The question was which of 9 crystals that contain tin had an elastic constant C13 of 60 GPa, within 3 GPa. We calculated the elastic constant C13 one candidate at a time, with PBEsol in the unnamed plane-wave code. We started from earlier results. The table gives the volume per atom for each candidate.

| candidate | volume per atom (Å³) |
|---|---|
| SnPb6S7 (R-3m) | 25.41 |
| ZnSnO3 (R3c) | 11.27 |
| SnPb6Te7 (R-3m) | 33.09 |
| Cu3Ag3Sn2 (P-6m2) | 16.14 |
| MgSnN2 (P3m1) | 14.04 |
| HfAgSn (P-62m) | 20.10 |
| Ba3SnO5 (I4/mcm) | 17.93 |
| SnSiO4 (P-42_1m) | 9.89 |
| SnPb6Se7 (R-3m) | 28.09 |

Among crystals that contain tin, a larger volume per atom had mostly gone with a lower elastic constant C13 in earlier results. We used this to choose.

A first calculation on ZnSnO3 gave an elastic constant C13 of 122 GPa. That was too high. So a crystal with a larger volume per atom came next: SnPb6S7, with 25.41 Å³. It gave 46 GPa. Fitting a straight line to the last two results gave a volume per atom of about 22.81 Å³. The next run was on HfAgSn, with 20.10 Å³. The value was 108 GPa. The search ended without a match. The results so far and the search rule put the wanted volume per atom between 20.10 Å³ and 25.41 Å³. No untried candidate lay in that range. The closest result was that of SnPb6S7, at 46 GPa.